# Finding the pressure that gives ReMoSe4 (P-6m2) a desired density

The question addressed here is at which pressure the density of ReMoSe4 (P-6m2) reaches 8.572 g/cm³, within 0.040 g/cm³, and it is answered by r2SCAN+D3(BJ) calculations in VASP 6.6.1. Calculations are available only at 0, 1.5, 3, 4.5 and 6 GPa, so the answer can be given only in terms of these settings.

The first run, at 0 GPa, gives 8.076 g/cm³.

The present value is too low. Given that pressure raises the density, the appropriate step is towards 1.5 GPa, and the run at that setting returned 8.361 g/cm³.

From a straight line through the last two results, the target should be reached at about 2.6 GPa, and the run at the nearest available setting, 3 GPa, yields 8.584 g/cm³.

This falls within the tolerance around the target of 8.572 g/cm³, so the search closes after three runs.